For SnPbO2 (P4/nmm), we search for the number of layers that brings the band gap to 1.646 eV. A result within 0.070 eV counts as a match. The method is HSE06@PBE, and the program is GPAW. The structures used here come from an earlier relaxation with rev-vdW-DF2. Only the following settings are possible for the runs: 1, 2, 3 and 4 layers.

We start at 1 layer. The result is 3.427 eV. The search started at one end of the range, and the result was too high. That leaves only the settings on one side. I chose 2 layers for the next run. The result was 2.487 eV. The last step went the right way, but not far enough. So we go further, to 3 layers. This gives 1.602 eV. This result is within the tolerance. The search took three runs in total.